# Matching a chosen longitudinal speed of sound within a set of crystals of four elements

Which of these 11 crystals of four elements reaches a longitudinal speed of sound of 6.87 km/s, to within 0.10 km/s? To find out, we run MACE-MPA-0 calculations in MACE 0.3.16, one crystal after another.

The table below lists the mean atomic mass of each candidate, which is already known.

```
candidate            mean atomic mass (u)
Si4GePbN8 (Pm)                       36.0
InBSbN (R3m)                         65.3
Mg3HgSeS3 (P3m1)                     56.1
Co2NiRuSi8 (P4/mmm)                  41.9
Sr3HfSn2O9 (P4/mmm)                  54.9
RhIr3Sb4Se4 (R3)                    123.5
Mg2TiGeO6 (R3)                       26.5
CoCuAgRh (P1)                        83.3
Ti2Mo2CN3 (Imm2)                     42.7
Ga2In2AsP3 (Cmm2)                    67.1
KYNb2O6 (P4/mmm)                     41.0
```

The search draws on a trend seen in earlier results for crystals of four elements: a higher mean atomic mass mostly comes with a lower longitudinal speed of sound.

1. To begin, we calculate RhIr3Sb4Se4 and obtain 4.84 km/s.
2. Since we fell short, the next choice is Ga2In2AsP3, with a lower mean atomic mass of 67.1 u. Its result is 4.98 km/s.
3. The result is below the target. Next is Si4GePbN8, whose mean atomic mass is lower at 36.0 u, and it comes out at 6.82 km/s.

Since the value is within the tolerance, this is the crystal the search was meant to find.